### Finding the strain along [001] under uniaxial stress that gives W5Te8 (C2/m) a target density

For W5Te8 (C2/m), we look for the strain along [001] under uniaxial stress giving a density of 10.65 g/cm³, accepting results within 0.01 g/cm³. The calculations use PBEsol in VASP 6.6.1. Only the settings -1.5, -0.75, 0, +0.75 and +1.5 % are available for runs in this workflow.

The first run, at 0 %, gives 10.69 g/cm³. At this point the result is too high. It is known that stretching a crystal usually lowers its density, so the search moves to +0.75 %, obtaining 10.65 g/cm³. That is within the tolerance of the target value, and no further runs are needed.